What pressure puts the volume per atom of MgCdTe2 (P3m1) at 31.1 Å³? Within 0.2 Å³ is good enough. We try settings one by one with PBEsol in Quantum ESPRESSO. The choices are 0, 2, 4 and 8 GPa. Those are the only settings we can run.

Let's begin at 0 GPa. We get 33.9 Å³. Right now we are too high. Here is the physics: pressure lowers the volume per atom. That points to 4 GPa. The result is 31.1 Å³. This one is within the tolerance. So we are finished. It took two runs.